We search 11 films with (010) faces for a net spin moment per atom of 0.225 μB, within 0.050 μB. One candidate is calculated at a time, with r2SCAN in VASP 6.6.1. Before these calculations, all structures had been relaxed with PBE. Below is the density of states near the Fermi level for each candidate. These values come from earlier calculations.

| candidate | crystal structure | film | DOS within 0.2 eV of the Fermi level (states/eV per atom) |
|---|---|---|---|
| ZrTiCrN3(010) | Imm2 | 4.4 Å | 0.312 |
| Cr2AsP(010) | – | 7 Å, P at the surface | 0.382 |
| La2Ni2SiC3(010) | – | 9 Å, Si at the surface | 0.370 |
| CoNiCuSn(010) | P2_1/m | 4.3 Å | 0.694 |
| CoNiCu(010) | Imm2 | 7.2 Å | 0.764 |
| CoNi3Pd2(010) | Amm2 | 7.5 Å | 1.072 |
| TiVO4(010) | Cmmm | 9.9 Å | 0.256 |
| Fe3CoNi2(010) | C2/m | 3.6 Å | 1.007 |
| MoGeO4(010) | Cmmm | 6.7 Å | 0.287 |
| NbMnP(010) | Pnma | 7.2 Å | 0.656 |
| CrAs(010) | – | 7 Å, As at the surface | 0.375 |

Earlier results for films with (010) faces show that those with a higher density of states near the Fermi level mostly have a larger net spin moment per atom. This guides the choice.

First candidate: ZrTiCrN3(010). Result: 0.521 μB. This is too high. So a crystal with a lower density of states near the Fermi level is next: TiVO4(010), with 0.256 states/eV per atom. It gives 0.167 μB. A straight line through the last two results puts the target at a density of states near the Fermi level of about 0.265 states/eV per atom. Among those left, MoGeO4(010) comes nearest (0.287 states/eV per atom). It gives 0.322 μB. The search ends without a match. Based on the results so far and the search rule, the wanted crystal should have a density of states near the Fermi level between 0.256 states/eV per atom and 0.287 states/eV per atom. No untried candidate has a density of states near the Fermi level in that range. The closest result was for TiVO4(010), with 0.167 μB.